Finding the strain along [0001] under uniaxial stress that gives NbMo3S8 (P-6m2) the transverse strain we want

To find the strain along [0001] under uniaxial stress at which the transverse strain of NbMo3S8 (P-6m2) comes to -0.03 % (within 0.01 %), I did a series of LDA calculations with SIESTA. Runs are possible at -1.5, -0.75, +0.75 and +1.5 % and at no setting in between.

The run at -0.75 % came first, with 0.04 %.

With the current value too high, and given that a crystal that is stretched in one direction usually shrinks across it, the sensible next step was +0.75 %. It produced -0.03 %.

That was close enough, so the search ended after two runs.